Screening of crystals of space group P-4m2 that contain carbon for a wanted Fermi velocity

A Fermi velocity of 4.028 ×10⁵ m/s, to within 0.070 ×10⁵ m/s, is the aim of a search among 11 crystals of space group P-4m2 that contain carbon. Candidates are calculated one at a time with PBEsol in Quantum ESPRESSO 7.5.

Values of the volume per atom, obtained in earlier calculations, are given for each candidate in the following table.

| candidate | volume per atom (Å³) |
|---|---|
| Si2GeC | 14.89 |
| Pb3C | 26.81 |
| NbSiC2 | 12.21 |
| Si3C | 14.54 |
| NbSnC2 | 15.19 |
| Ge2SnC | 19.26 |
| TaSiC2 | 12.22 |
| TaSnC2 | 15.11 |
| WSiC2 | 11.71 |
| Al2TeC | 18.62 |
| HfMoC2 | 13.89 |

Among crystals of space group P-4m2 that contain carbon, a higher Fermi velocity is mostly seen where the volume per atom is larger, according to earlier results. This guides the selection.

As the first candidate, NbSiC2 is calculated, and its Fermi velocity comes out as 3.551 ×10⁵ m/s.

The result falls short of the target, and a candidate with a larger volume per atom is therefore chosen, namely Si3C (14.54 Å³). It yields 4.041 ×10⁵ m/s.

With this result, the search is concluded. This crystal meets the target.